Calculations with PBEsol in GPAW 26.7.0 are used to answer one question: at which strain along [100] under uniaxial stress does In3SbAsP (Cm) reach a density of 5.422 g/cm³, within 0.006 g/cm³? Not every setting can be computed. The runs are limited to -1.5, 0, +1.5 and +3 %.

The search begins at 0 %, and this run gives 5.464 g/cm³. Here the result is too high. Since stretching a crystal usually lowers its density, we can tell where to look rather than guess. The next run uses +3 %, and it yields 5.382 g/cm³. The last two runs define a straight line. It meets the target at about +1.5 %, so we take the nearest setting, +1.5 %. The result is 5.423 g/cm³. That is close enough to 5.422 g/cm³, and we can stop here.